To find the biaxial strain in the (001) plane giving BaSrTi2O6 (P4/mmm) a density of 5.34 g/cm³ (tolerance 0.01 g/cm³), a series of PET-OMat-S calculations was run in UPET. Calculations are available only at the following settings: -0.8, 0, +0.8 and +1.6 %.

The first run, at −0.8 %, gives 5.51 g/cm³. Stretching a crystal usually lowers its density, and the value so far is too high. The next run accordingly uses +0.8 % and yields 5.40 g/cm³. The linear estimate is +1.67 %. The next run is therefore at +1.6 %, and it gives 5.34 g/cm³. This is within the tolerance, and the search ends.